**A crystal with a chosen minimum direct gap among crystals that contain iodine**

We search 8 crystals that contain iodine for one with a minimum direct gap of 1.9 eV within 0.1 eV, calculating the minimum direct gap with HSE06 in VASP for one candidate at a time. The structures come from a prior relaxation with r2SCAN+D3(BJ). The table below lists the mean atomic mass of each candidate, which is known beforehand.

| candidate | mean atomic mass (u) |
|---|---|
| CuI (P-3m1) | 95.2 |
| MgI2 (P4_2/nmc) | 92.7 |
| CuI (P3m1) | 95.2 |
| CuI (wurtzite) | 95.2 |
| SnI4 (P-43m) | 125.3 |
| GeI4 (P-43m) | 116.0 |
| SiI4 (P-43m) | 107.1 |
| Tl2Pt4Bi3I3 (Cm) | 183.1 |

Earlier results for crystals that contain iodine show that those with a higher mean atomic mass mostly have a smaller minimum direct gap, and this trend guides the choice among the candidates.

A first calculation for CuI (wurtzite) gives 2.7 eV. Since the result is too high, the next candidate has a higher mean atomic mass. For GeI4 (116.0 u), we obtain 2.0 eV. The result identifies this crystal as the one sought.